The aim is to find the biaxial strain in the (001) plane that brings the in-plane stress of Zn2SnPb (Pm) to 1.05 GPa, within a tolerance of 0.10 GPa. The calculations are carried out with optB86b-vdW in VASP. The accessible settings are limited to -2, -1, +1 and +2 %, and the answer is therefore confined to these values.

The first run, at -1 %, gave -0.87 GPa. Since the value so far is too low and more stretching needs more tensile stress, the search continued with +1 %. This run gave 0.77 GPa.

Since the last step did not go far enough, +2 % was tried next. The result was 1.30 GPa. No available setting gives a result within the tolerance. The two settings on either side of the target of 1.05 GPa are +1 % and +2 %, and the closer of them is +2 %, which gave 1.30 GPa. Linear interpolation between their results indicates a setting of about +1.5 %.